### Which of the carbon-doped crystals has the wanted substitution energy

I looked for a crystal among 12 carbon-doped crystals whose substitution energy is 1.569 eV, allowing 0.100 eV either way, using PBEsol in VASP on one candidate at a time.

For reference, here is the change in volume per atom of every candidate from earlier calculations.

```
candidate,crystal structure,defect,change in volume (%)
Al6P5N,P31m,"C-doped, cell of 36 atoms",-3.104
SiP2,Pa-3,"C-doped, cell of 24 atoms",-3.214
ZrHf4N5,R-3m,"C-doped, cell of 30 atoms",0.572
W4MoN5,P-6m2,"C-doped, cell of 40 atoms",0.132
Zr2HfNbN4,P-6m2,"C-doped, cell of 32 atoms",0.376
Al4GaP5,R3m,"C-doped, cell of 30 atoms",-3.418
AlGa5N6,R3,"C-doped, cell of 48 atoms",0.502
LaBN2,P-1,"C-doped, cell of 24 atoms",0.808
AlGa2AsN2,P3m1,"C-doped, cell of 24 atoms",-0.246
GaAlN2,Pm,"C-doped, cell of 24 atoms",1.194
Sn3N4,P6_3/m,"C-doped, cell of 28 atoms",1.302
Sc3ZrN4,Pm-3m,"C-doped, cell of 32 atoms",0.641
```

The choice is guided by earlier results for carbon-doped crystals, where a larger change in volume per atom has mostly come with a higher substitution energy. Starting with C-doped W4MoN5, I obtain a substitution energy of -0.279 eV. The result is too low. Next is C-doped Sn3N4, whose change in volume per atom is larger at 1.302 %, and it gives 2.856 eV. Drawing a straight line through the two most recent results, the target corresponds to a change in volume per atom of roughly 0.822 %. Of the candidates left, C-doped LaBN2 (0.808 %) is nearest, and its result is 4.199 eV. C-doped LaBN2 did not behave as the rule of thumb predicts and moved the value away from the target. I conclude that the change in volume per atom is not everything and continue. To bring the value down I go to a smaller change in volume per atom: C-doped Zr2HfNbN4 at 0.376 % gives 1.628 eV. I stopped here, since this crystal fits the target of 1.569 eV.